Finding the thickness of a film with (110) faces that gives HgSe (zinc blende) its wanted band gap

This search targets a band gap of 0.291 eV, within 0.040 eV, for HgSe (zinc blende). The variable is the thickness of a film with (110) faces, and PBE calculations in the unnamed plane-wave code supply each value. Runs are available at 4.4, 6.6, 8.9 and 11.1 Å and at no other settings.

The first run, at 8.9 Å, gives 0.583 eV. We need a second point to find the direction, as the result is too high. At 4.4 Å, the calculation yields 1.112 eV.

The result moves away from the target. We turn to the other side, at 11.1 Å, and obtain 0.313 eV. This meets the target of 0.291 eV within the tolerance, so no further runs are needed.